Determination of the thickness of a film with (110) faces at which ZnTe (zinc blende) attains a given mean nearest-neighbour distance

Calculations with PBE in GPAW 26.7.0 are used to determine the thickness of a film with (110) faces at which the mean nearest-neighbour distance of ZnTe (zinc blende) equals 2.6333 Å, within 0.0030 Å. Only a limited set of settings is available for the calculations, namely 4.4, 8.7, 13.1 and 17.5 Å.

A starting value of 2.6420 Å is obtained at 17.5 Å. The first run was made at the extreme setting, and the value obtained is too high. Only settings on one side remain, so 8.7 Å is taken next. It gives 2.6209 Å. Since the target falls between the values obtained at 8.7 Å and 17.5 Å, an intermediate setting, 13.1 Å, is chosen. The result is 2.6335 Å. The result agrees with the target within the tolerance, so the search is stopped after three runs.